### Finding the biaxial strain in the (0001) plane that gives Bi2Te3 (R-3m) a set mean nearest-neighbour distance

At which biaxial strain in the (0001) plane does the mean nearest-neighbour distance of Bi2Te3 (R-3m) come to 3.1156 Å, within 0.0010 Å? We find out with PET-OMat-S+D3(BJ) in UPET 0.3.1. We can run the calculation only at -1.5, -0.75, 0, +0.75 and +1.5 %.

We begin with 0 %. This gives 3.1027 Å. Here stretching a crystal usually moves its atoms apart. Our result is too low, so +0.75 % is the sensible next step. It yields 3.1088 Å.

We draw a straight line through the last two results. It hits the target near +1.59 %. We run at +1.5 %, the closest setting, and get 3.1153 Å. We are within the tolerance now, and the search stops after three runs.